### The minimum direct gap of crystals that contain magnesium and the selection of a candidate

To find which of 11 crystals that contain magnesium reaches a minimum direct gap of 1.79 eV within 0.30 eV, the candidates are calculated one by one with G0W0@PBE in VASP 6.6.1. The crystal structures had been relaxed beforehand with PBE. Each candidate's mean atomic mass is known in advance, as the following table shows.

| candidate | structure | mean atomic mass (u) |
|---|---|---|
| MgCdTe2 | P3m1 | 98 |
| MgZn5O6 | P31m | 37 |
| MgZnTe2 | P3m1 | 86 |
| MgCO3 | R-3c | 17 |
| Mg2TiSiO6 | R3 | 22 |
| SrMgTeSe | R3m | 80 |
| Mg3P2 | Pn-3m | 27 |
| MgZnO2 | C2/m | 30 |
| Mg3ZnO4 | R-3m | 25 |
| MgZnBr4 | Cmmm | 68 |
| SrMgF4 | P4/mmm | 31 |

Within crystals that contain magnesium, earlier results show that the minimum direct gap is mostly smaller where the mean atomic mass is higher. This tendency guides the selection. The first candidate is SrMgF4, with a minimum direct gap of 9.20 eV. Next comes MgCdTe2, chosen for its higher mean atomic mass of 98 u because the last result was too high, and it yields 2.06 eV. With this result inside the tolerance, the search among crystals ends after two runs.